The aim is to find the pressure for which InCuSnO4 (Pmc2_1) has a change in volume per atom of −6.5 %, to within 0.2 %. Calculations with r2SCAN, carried out in VASP, serve this purpose. Only the settings 2.5, 5, 7.5 and 10 GPa are accessible to calculation.

The search begins at 5 GPa, where the result is −3.5 %.

The result lies above the target. Since one run alone does not show which way to go, a further calculation follows at 10 GPa. It yields −6.5 %. This agrees with the target within the tolerance, so no further calculation is required.